The task is to pick from 9 crystals that contain caesium the one whose band gap comes within 0.10 eV of 4.65 eV. Calculations with PBEsol in CP2K are run for one candidate at a time. We start from what earlier calculations have already established, namely the formation energy of each candidate, given in the table that follows.

\begin{tabular}{lrr}
\hline
candidate & structure & formation energy (eV/atom) \\
\hline
Cs2SnPbBr6 & P4/mmm & -1.440 \\
Cs2K3AgTeO2 & P-4m2 & -0.967 \\
Cs2SnPbI6 & P4/mmm & -1.180 \\
CsSnI2Br & P4/mmm & -1.241 \\
CsZnCl3 & R-3m & -1.543 \\
CsRbCl2 & P4/mmm & -1.982 \\
Cs2SnPbCl6 & P4/mmm & -1.551 \\
Cs2SnPbCl6 & P4/m & -1.564 \\
CsIn2Ag2As3 & P-4m2 & -0.129 \\
\hline
\end{tabular}

Earlier results for crystals that contain caesium show that formation energy and band gap mostly move in opposite directions, so that a higher formation energy tends to go with a smaller value of band gap. We use this to guide the choice among the candidates.

First we calculate Cs2SnPbI6 and obtain a band gap of 0.60 eV. The value lies below the target, so the next candidate should have a lower formation energy. We take CsRbCl2, with -1.982 eV/atom, and obtain 4.65 eV. This is the crystal we were looking for, and it took two runs to find it.